For Ga2SbAs (Pmc2_1), we search for the strain along [100] under uniaxial stress at which the transverse strain equals -0.43 % within 0.04 %. All runs use PBE in VASP. The set of possible settings consists of -2, -1, +1 and +2 % and nothing in between.

At -1 %, the first calculation yields 0.21 %. We know that a crystal that is stretched in one direction usually shrinks across it. With the current value too high, this points to +2 %, which yields -0.44 %. The result meets the target -0.43 % within the tolerance, and we stop here after two runs. An interpolation between the runs gives about +1.95 % for exactly -0.43 %.